### Search over share of Se replaced by S for a chosen lattice parameter a of GaInTeSe (single layer)

At which share of Se replaced by S does the lattice parameter a of GaInTeSe (single layer) come to 3.95 Å, within 0.01 Å? Calculations with PBEsol in the unnamed code answer this. The data set covers 0, 33.3, 66.7 and 100 % and no intermediate settings.

A first calculation at 33.3 % yields 3.98 Å. The value is above the target. With only one run, the direction is not yet known, so 66.7 % is tried next and gives 3.95 Å. With the target of 3.95 Å met within the tolerance, the search ends.